The question: which of 11 crystals that contain mercury has a minimum direct gap of 1.100 eV, within 0.040 eV? The minimum direct gap is calculated with LDA in FLEUR MaX-R8.1, one candidate at a time. Structure relaxation was done separately, with PBE+D3(BJ). We already know the mean atomic mass of every candidate. It is listed below:

```
candidate        mean atomic mass (u)
MgHgCl4 (P-4m2)                 61.12
HgO (P3_221)                   108.29
CdHgI4 (P-4m2)                 136.77
HgF2 (rutile)                   79.53
HgSe (P3_221)                  139.78
MgHgI4 (P-4m2)                 122.08
HgPbI4 (R-3m)                  152.56
HgPbSe2 (R3m)                  141.43
HgS (P3_221)                   116.33
HgO (Pnma)                     108.29
HgPbTe2 (R3m)                  165.75
```

Earlier results for crystals that contain mercury show a trend. Those with a higher mean atomic mass mostly have a smaller minimum direct gap. We use this to guide the choice. Starting with HgPbSe2, we obtain 0.719 eV. We are below the target. We pick a crystal with a lower mean atomic mass. That is HgS, with 116.33 u, and it gives 1.120 eV. The target was 1.100 eV. This crystal meets it, so the search stops here.